**Candidates from crystals of space group R3 with a required minimum direct gap**

We look for a crystal among 8 crystals of space group R3 whose minimum direct gap is 5.3 eV, to within 0.1 eV. Each candidate is calculated in turn with HSE06, using VASP. Structural relaxation had been done separately, with r2SCAN, prior to the calculations reported here. The mean atomic mass of each candidate is already known and is listed in the following table.

```
candidate,mean atomic mass (u)
LiTa2AgS6,67
Sc2AlBiO6,42
TiCd2SnO6,49
Ga5InN6,46
Li2TiTeO6,29
LiTa2AgO6,57
LiTa2AgSe6,95
Mg2TiSiO6,22
```

Since earlier results for crystals of space group R3 show that a higher mean atomic mass mostly goes with a smaller minimum direct gap, the mean atomic mass serves as a guide in this search.

A first calculation, for TiCd2SnO6, yields 3.9 eV. Since the value is too low, the next candidate is Mg2TiSiO6, with a lower mean atomic mass of 22 u. Its result is 5.3 eV. This crystal therefore meets the requirement, which completes the search.